For CaZn2P2 (P-3m1), we search for the strain along [0001] under uniaxial stress that gives a minimum direct gap of 0.90 eV within 0.01 eV, using LDA (VWN) in FLEUR MaX-R8.1. We take the crystal structures from relaxations carried out with PBEsol. Runs exist only at the following settings: -3, -2, -1 and 0 %.

The search begins at 0 %, which gives 0.92 eV.

A value that is too high at the outermost setting leaves only one direction open. The search therefore tries -2 % next and obtains 0.75 eV.

Since the results at -2 % and 0 % bracket the target, we run at -1 %, which lies in between, and obtain 0.87 eV.

Between -1 % and 0 % the result passes the target of 0.90 eV, but both values stay outside the tolerance and no further setting is available. The best result is 0.92 eV, at 0 %. A straight line through the two results reaches the target at about -0.4 %.